For CdI2 (single layer), the question is which biaxial strain in its plane yields a minimum direct gap of 2.677 eV, within 0.002 eV. The answer is sought through PBEsol calculations performed with VASP 6.6.1. Only the settings -3, -1.5, 0, +1.5 and +3 % are accessible to the calculations.

The first run, at 0 %, gives 2.655 eV. Being too low, the result calls for a second run to establish the direction. At -3 %, the value is 2.595 eV. The straight line through the previous two results meets the target at about +1.1 %. Taking the nearest available setting, +1.5 %, the value obtained is 2.670 eV. The last step went in the right direction but not far enough, so +3 % is tried next. It gives 2.676 eV. With this result inside the tolerance, the search stops.

All runs are summarised in the following table in chronological order.

| strain (%) | minimum direct gap (eV) |
|---|---|
| 0 | 2.655 |
| -3 | 2.595 |
| 1.5 | 2.670 |
| 3 | 2.676 |